This page tracks a search for the biaxial strain in the (001) plane that brings the mean nearest-neighbour distance of InCuTe2 (I-42d) to 2.633 Å within 0.001 Å, with each run done in VASP 6.6.1 at the PBEsol level. Runs are only possible at the following settings: -2, -1, 0, +1 and +2 %.

A first run at 0 % comes out at 2.620 Å. Our current value is too low. Physics points the way here: stretching a crystal usually moves its atoms apart. Following that, we moved to +1 % and obtained 2.627 Å. From a straight line through the previous two points, the target should lie at roughly +1.9 %. Running at the nearest setting, +2 %, gives 2.633 Å. This meets the tolerance, and the search is finished.